This search fixes the biaxial strain in the (0001) plane for which TiO2 (P3_121) reaches a band gap of 3.380 eV, give or take 0.006 eV. Calculations: PBEsol, VASP. We can run the calculations only at 0, +1.2, +2.4 and +3.6 %.

At +3.6 % the calculation returns 3.215 eV. The value from the first run, at an end of the range, is too low. The search therefore continues on the remaining side with +2.4 %, and the result is 3.296 eV.

Drawing a straight line through the last two points puts the target near +1.2 %. At +1.2 %, the nearest option, we obtain 3.359 eV. Right direction, too short a step. The next run at 0 % gives 3.391 eV. No setting meets the target. The neighbouring settings 0 % and +1.2 % bracket 3.380 eV, yet both miss the tolerance. 0 % comes closest at 3.391 eV, and linear interpolation puts the target near +0.4 %.